## Finding a target density of states at the Fermi level among crystals that contain tellurium

Using LDA in CP2K 2026.2, we calculate the density of states at the Fermi level of candidates from a set of 11 crystals that contain tellurium, one at a time, until one lies within 0.020 states/eV per atom of 0.544 states/eV per atom.

Here are the volumes per atom of the candidates, all from earlier calculations.

```
candidate   structure  volume per atom (Å³)
Ga2Te2S           R3m                23.206
TiSiTe2          Pmm2                24.037
InBiSb2Te6        R3m                31.305
CdGeTe2        I4/mcm                26.577
Ga4Te3Se3          Cm                24.157
Ti2TeSe3         P3m1                22.074
Sc4Te3Se3          Cm                22.935
In2Te2S           R3m                26.510
ScSbTe2S          R3m                26.124
FeTe2        P6_3/mmc                23.083
FeTe2           P-3m1                22.367
```

We can use a trend from earlier results here. For crystals that contain tellurium, those with a larger volume per atom mostly have a lower density of states at the Fermi level. Our first candidate, InBiSb2Te6, gives a density of states at the Fermi level of 0.028 states/eV per atom. Too low. We pick In2Te2S, whose volume per atom is smaller at 26.510 Å³, and obtain 0.369 states/eV per atom. The last two results give a linear estimate of about 24.049 Å³ for the volume per atom. Of the crystals still left, TiSiTe2 is closest at 24.037 Å³. Its result is 0.543 states/eV per atom. That matches the target within the tolerance, and the search ends with this crystal.